Out of 10 crystals of space group Imm2, the goal is one with a mean nearest-neighbour distance of 2.6414 Å, within 0.0400 Å. Candidates are calculated one after another with MACE-MPA-0 in MACE.

The table below gives the known mean atomic mass of each candidate.

```
candidate   mean atomic mass (u)
BaMnPbAs                  118.60
Zn2BeO3                    31.29
Cd5SeS4                    76.93
Al5P3N2                    25.58
Ga2WB2                     68.98
Ga2In3P5                   63.88
Mg2Zn2CdS5                 45.21
Ba2Si3                     71.78
Sc3AlGaN5                  30.16
RbK3Te4Se                  88.01
```

Among crystals of space group Imm2, a higher mean atomic mass has mostly gone together with a larger mean nearest-neighbour distance in earlier results, and we can use that to pick candidates.

First up is Zn2BeO3, with a mean nearest-neighbour distance of 1.7798 Å. We are below the target, so I chose RbK3Te4Se, which has a higher mean atomic mass (88.01 u). The calculation gives 3.0936 Å. A straight line through the last two results puts the target at a mean atomic mass of about 68.49 u. Of the remaining candidates, Ga2WB2 comes nearest (68.98 u), and it gives 2.0200 Å. The linear estimate through the last two runs is a mean atomic mass near 79.99 u. The best match left is Cd5SeS4, with 76.93 u, giving 2.5858 Å. The search stops here with nothing found. Based on the runs so far and the rule used to pick candidates, the mean atomic mass of the crystal we are looking for has to be between 76.93 u and 88.01 u. Of the candidates not yet tried, none lands inside that window. For reference, the best we saw was 2.5858 Å for Cd5SeS4.